Target: a maximum atomic spin moment of 2.803 μB for CrGaFeCu (P4mm), within 0.020 μB. To get there, the pressure is changed and each run is calculated in GPAW 26.7.0 with PBE. The available settings are 0, 4, 8, 12 and 16 GPa, and no others can be run.

Run 1, at 12 GPa, yields 2.630 μB. With the value below target, the next run goes to 4 GPa to see the trend. It gives 2.809 μB. Target reached, and the search ends after two runs.